We want the pressure that brings the density of TaWMo2Si8 (Cmm2) to 8.15 g/cm³. A deviation of up to 0.01 g/cm³ is accepted. The runs use PBEsol, in GPAW 26.7.0. Calculations can be run at 0, 1.5, 3 and 6 GPa, and at no other setting.

We start at 0 GPa. The result is 7.94 g/cm³. The current value is too low. It is known that pressure raises the density. This points towards 3 GPa, which gives 8.05 g/cm³. From the last two runs, a linear estimate gives roughly 5.7 GPa. The closest setting we can use is 6 GPa. There the value is 8.15 g/cm³. That is close enough to 8.15 g/cm³. The search stops after three runs.